To find which of 9 crystals of space group R-3 reaches a minimum direct gap of 2.573 eV within 0.100 eV, the candidates are calculated one after another with the unnamed code at the HSE06 level. Earlier calculations provide the mean nearest-neighbour distance for every candidate, as summarised below.

| candidate | mean nearest-neighbour distance (Å) |
|---|---|
| MgTiO3 | 1.90 |
| ZnGeO3 | 1.89 |
| CaTiO3 | 1.96 |
| CdGeO3 | 1.95 |
| Y2ZnNiO6 | 1.95 |
| ZnSnO3 | 2.03 |
| MgTiF6 | 1.88 |
| Sc6TeO12 | 1.99 |
| SnPb3O6 | 2.18 |

Earlier results for crystals of space group R-3 show that those with a larger mean nearest-neighbour distance mostly have a smaller minimum direct gap, and this trend guided the choice of candidates.

Calculated first, Y2ZnNiO6 has a minimum direct gap of 3.126 eV.

As the result exceeds the target, the search turns to a crystal with a larger mean nearest-neighbour distance, namely Sc6TeO12 (1.99 Å), and obtains 5.571 eV.

With Sc6TeO12 the search moves away from the target, which indicates that the mean nearest-neighbour distance alone does not decide the outcome. As the result exceeds the target, the search turns to a crystal with a larger mean nearest-neighbour distance, namely SnPb3O6 (2.18 Å), and obtains 2.555 eV.

The crystal thus satisfies the requirement, and the search concluded after three runs.